Ca3Ag3Sb2P (P-6): the share of Ag replaced by Au that gives a mean nearest-neighbour distance of 2.7705 Å within 0.0020 Å is sought. Each run uses PBEsol in the unnamed plane-wave code. Only 0, 33.3, 66.7 and 100 % are open for calculation.

Starting at 0 %: 2.8157 Å. Run one sat at the edge of the available settings and came out too high. With one side left to search, 33.3 % is next. Result: 2.7934 Å. The last two runs put the target at about 67 % on a straight line. The closest setting, 66.7 %, gives 2.7775 Å. The step went the right way but too little. At 100 % the result is 2.7709 Å. Close enough to the target of 2.7705 Å. Search finished.